Matching a required effective hole mass among crystals that contain magnesium

Calculations with PBE in SIESTA, made for one candidate at a time, are to find which of 13 crystals that contain magnesium has an effective hole mass of 2.251 mₑ, within 0.050 mₑ.

Earlier calculations give the minimum direct gap of each candidate, as listed below.

| candidate | minimum direct gap (eV) |
|---|---|
| MgZn5O6 (P3m1) | 1.147 |
| Mg2Zn4SeS5 (P3m1) | 1.933 |
| MgCdGe2O4 (Pm) | 1.552 |
| Ca2Li2Mg2O5 (P-3m1) | 4.319 |
| MgSiSb2 (Pna2_1) | 0.830 |
| Mg2SeS (P4/mmm) | 2.230 |
| Mg4Zn3O7 (R-3m) | 1.959 |
| MgZn3SeS3 (Pm) | 2.034 |
| Mg6TeSeS4 (P3m1) | 1.295 |
| LuMgScO4 (I4mm) | 3.019 |
| RbMgInP2 (P-4m2) | 0.868 |
| Mg3ZnSi2Ge2N8 (P1) | 3.097 |
| Mg4TiSiO8 (F-43m) | 4.489 |

Previous results for crystals that contain magnesium show minimum direct gap and effective hole mass rising mostly together, those with a larger minimum direct gap having a larger effective hole mass. This guides the selection.

The first candidate is Mg3ZnSi2Ge2N8, whose effective hole mass comes out as 1.579 mₑ. Too low a result calls for a larger minimum direct gap. The choice falls on Mg4TiSiO8, whose minimum direct gap is 4.489 eV, and it gives 2.262 mₑ. This crystal meets the target, and the search ends after two runs.